For SrTiO3 (P4mm), the aim is a density of 5.476 g/cm³, within 0.030 g/cm³, by adjusting the pressure. Each run is calculated with PET-OMat-S in UPET 0.3.1. Runs could be performed at 0, 5, 10, 15 and 20 GPa and at no other settings.

Starting at 0 GPa, the result is 4.935 g/cm³. The result is too low, and because pressure raises the density, the search moves to 10 GPa, where the value is 5.242 g/cm³. The direction was right but the step too small, so 15 GPa is tried next, giving 5.361 g/cm³. A straight line through the last two runs reaches the target at about 19.8 GPa. The nearest available setting, 20 GPa, gives 5.472 g/cm³. With this value inside the tolerance, no further runs are needed.